Search among crystals that contain strontium for a set formation energy

Among 12 crystals that contain strontium, we look for a formation energy of −0.92 eV/atom within 0.10 eV/atom, calculating one candidate after another with MACE-MPA-0 in MACE 0.3.16. Below is the mean nearest-neighbour distance of each candidate, as obtained in earlier calculations.

| candidate | mean nearest-neighbour distance (Å) |
|---|---|
| SrSc2ZrO6 (P2_1/c) | 2.0353 |
| BaSrScNbO6 (R3) | 2.1728 |
| SrAl2SnO6 (P4/mmm) | 2.0335 |
| SrLi4P2 (R-3m) | 2.6133 |
| SrCaCu2O4 (P4/mmm) | 2.1128 |
| Ba3SrHf4O12 (Im-3m) | 2.2672 |
| Sr2SO (Pmma) | 2.7238 |
| Sr2NbAlO6 (I4/m) | 2.0948 |
| Sr3SiO (Pm-3m) | 2.7324 |
| SrPd2Ge2 (I4/mmm) | 2.7188 |
| SrGeS3 (cubic perovskite) | 2.6071 |
| Sr2LaTaAs4 (C2/m) | 2.8365 |

Among crystals that contain strontium, a larger mean nearest-neighbour distance has mostly gone with a higher formation energy in earlier results, and the search uses this as a guide.

The calculation for SrPd2Ge2, the first candidate, yields a formation energy of −0.72 eV/atom. Since the value is above the target, we turn to SrLi4P2, with a smaller mean nearest-neighbour distance of 2.6133 Å. It returns −0.84 eV/atom. The result is close enough to −0.92 eV/atom, and this crystal completes the search.